### Finding a crystal with a chosen density among crystals of three elements

The task is to find a crystal among 12 crystals of three elements whose density is 15.15 g/cm³. A deviation of 0.30 g/cm³ is allowed. We calculate one candidate after another with PBEsol in VASP. The table below lists the candidates with their known mean atomic mass.

| candidate | mean atomic mass (u) |
|---|---|
| SrScSi4 (I-4m2) | 41 |
| Y2ZnHg (Heusler) | 111 |
| MnFePt2 (P4/mmm) | 125 |
| LuYO3 (P3m1) | 62 |
| ZnCdO2 (P4/mmm) | 52 |
| Hf2N2O (P-1) | 80 |
| Ti3WSi4 (Pmmm) | 55 |
| NaAgCl2 (P4/nmm) | 50 |
| HfNiGe (P6_3mc) | 103 |
| Ti2AlSn (P6_3/mmc) | 60 |
| Si7Ge2Sn7 (P3m1) | 73 |
| CuInS2 (P-4m2) | 61 |

Earlier data on crystals of three elements help here. In these, the density is mostly higher where the mean atomic mass is higher. This tells us which candidate to try. We begin with NaAgCl2, which gives 4.01 g/cm³. We are below the target. Next is MnFePt2, with a higher mean atomic mass of 125 u. Its result is 15.31 g/cm³. This crystal meets the tolerance. The search ends after two runs.